## Finding a crystal of chosen effective electron mass among crystals of three elements

Calculations with SCAN in VASP are run on one candidate at a time to find which of 10 crystals of three elements has an effective electron mass of 0.161 mₑ, within 0.030 mₑ. The crystal structures had been relaxed beforehand with PBEsol. Earlier calculations supply the band gap for the candidates, tabulated here.

| candidate | band gap (eV) |
|---|---|
| La2Zr2O7 (Fd-3m) | 4.4 |
| ScTaO4 (I4_1md) | 3.7 |
| SiGeO4 (P6_3) | 5.0 |
| Y3InN4 (I4/mmm) | 1.3 |
| SnSiO4 (P2_1) | 3.0 |
| Al2SbAs (P3m1) | 0.8 |
| Al2AsP (R3m) | 1.7 |
| CsKCl2 (Cmcm) | 5.2 |
| KLaO2 (P6_3/mmc) | 1.5 |
| AlInP2 (Pmn2_1) | 1.9 |

In crystals of three elements, as earlier results show, a larger effective electron mass mostly accompanies a larger band gap. The search uses this as a guide.

First comes CsKCl2. Its effective electron mass is 0.462 mₑ.

The last result is too high, so a crystal with a smaller band gap comes next: ScTaO4, at 3.7 eV. It gives 0.938 mₑ.

Against the rule of thumb, ScTaO4 lands further from the target. The band gap alone does not decide the outcome, and the search goes on. As the value is above the target, Al2SbAs is chosen next for its smaller band gap of 0.8 eV. It yields 0.155 mₑ.

That matches the target of 0.161 mₑ within the tolerance, so this is the crystal looked for, found after three runs.